### Reaching a target volume per atom for TaVN2 (Pmm2) by adjusting the strain along [100] under uniaxial stress

Which strain along [100] under uniaxial stress gives TaVN2 (Pmm2) a volume per atom of 9.79 Å³? We accept any result within 0.01 Å³. To find out, we run revPBE calculations in VASP. Only the following settings can be chosen for a run: -3, -2, -1 and 0 %.

First we try 0 %. We obtain 9.99 Å³. The current value is too high. Here the physics helps, since stretching a crystal usually gives it more volume. The next setting is therefore -2 %. It gives 9.85 Å³. From the last two runs, a linear estimate gives about -2.9 %. The nearest available setting is -3 %. It yields 9.79 Å³. This result is within the tolerance. No more runs are needed.